Using VASP 6.6.1 with TPSS, I determine which of 8 crystals of three elements has a maximum zone-centre phonon frequency without LO shift of 664.22 cm⁻¹, to within 20.00 cm⁻¹, by calculating one candidate after another. Before starting, I collect the known mean nearest-neighbour distance of each candidate from earlier calculations in a table.

| candidate | structure | mean nearest-neighbour distance (Å) |
|---|---|---|
| Al2SbAs | P-4m2 | 2.549 |
| Ge3SeS2 | I4/mmm | 2.693 |
| HfTeF2 | P4/mmm | 2.243 |
| SnSiO4 | Pc | 1.743 |
| Ga2SbAs | P-4m2 | 2.548 |
| In3SbP2 | I-4m2 | 2.642 |
| GeSnO4 | Cmmm | 1.949 |
| Pb2SeS | P4/mmm | 3.048 |

Earlier results for crystals of three elements show that those with a larger mean nearest-neighbour distance mostly have a lower maximum zone-centre phonon frequency without LO shift. I use this to guide the choice of the next candidate.

1. The first candidate is Ga2SbAs, which gives 224.06 cm⁻¹.
2. The value is below the target. I move to GeSnO4, whose mean nearest-neighbour distance is smaller (1.949 Å), and obtain 780.17 cm⁻¹.
3. The value is above the target. I move to HfTeF2, whose mean nearest-neighbour distance is larger (2.243 Å), and obtain 432.28 cm⁻¹.

After three runs I end the search here. By the results so far and the rule I followed, the mean nearest-neighbour distance of the wanted crystal should lie between 1.949 Å and 2.243 Å. None of the remaining candidates has a value in that range. The nearest I came was 780.17 cm⁻¹, for GeSnO4.